Suppose we need the band gap of CdSe (zinc blende) to be 2.500 eV, to within 0.100 eV. At which share of Cd replaced by Mg does that happen? Calculations with vdW-DF3-opt1 in Quantum ESPRESSO can tell us. Before these calculations, the crystal structures had been relaxed with HSE06. In this tutorial, the only settings we can run are 0, 25, 50, 75 and 100 %.

The first calculation, at 75 %, gives 1.914 eV. That is too low. With only one run, we do not yet know which way to go, so a second run is made at 50 %. It gives 1.376 eV. This step went in the wrong direction. Turning around, we run at 100 % and get 2.555 eV. We are now within the tolerance, which ends the search after three runs.